The aim of this part of the work was to locate the biaxial strain in the (001) plane for which the density of Cd3Te2Se (I-4m2) equals 5.940 g/cm³ within a tolerance of 0.008 g/cm³. The calculations were carried out with bond-order in LAMMPS 22 Jul 2025. Since runs are possible only at -1.6, -0.8, 0, +0.8 and +1.6 %, the answer is restricted to these values.

An initial calculation at 0 % yields 5.857 g/cm³. It is known that stretching a crystal usually lowers its density. As the current result was too low, this pointed to −0.8 % as the next setting, and the run there gave 5.897 g/cm³. From a linear estimate through the previous two runs, the target should lie at about −1.66 %. The closest setting that can be used is −1.6 %, and it gives 5.939 g/cm³. This value lies within the tolerance, so the search was complete after three runs.